Here is the question. At which pressure does the lattice parameter c of TlBiSe2 (R-3m) reach 21.98 Å, within 0.06 Å? We answer it with MACE-MPA-0 calculations in MACE. The catch is that runs exist for 0, 1.5, 3 and 6 GPa and for nothing in between.

Start with 0 GPa. The value comes out at 23.25 Å. The value came out too high. What we know is that pressure usually shortens the lattice parameters. So 1.5 GPa is the sensible next step. It gives 22.82 Å. From a straight line through the last two runs, the target sits at roughly 4.4 GPa. Running at 3 GPa, the closest option, gives 22.44 Å. A linear estimate from the last two points puts the target near 4.8 GPa. We run at 6 GPa, the closest available setting. That gives 22.00 Å. This meets the target 21.98 Å within the tolerance. No more runs are needed.